Setting the in-plane stress of CoNi2PtSi4 (Pm) by adjustment of biaxial strain in the (001) plane

Calculations with r2SCAN in VASP 6.6.1 are used to find the biaxial strain in the (001) plane that brings the in-plane stress of CoNi2PtSi4 (Pm) to -7.467 GPa within 0.700 GPa. Calculations are available only at the following settings: -2, -1, +1 and +2 %.

The first run, at -1 %, gives -3.615 GPa. The value so far is too high. Since more stretching needs more tensile stress, the next run uses -2 %, which gives -7.529 GPa. This meets the tolerance, and the search is complete after two runs. For reference, interpolation between the runs gives about -1.98 % as the setting for exactly -7.467 GPa.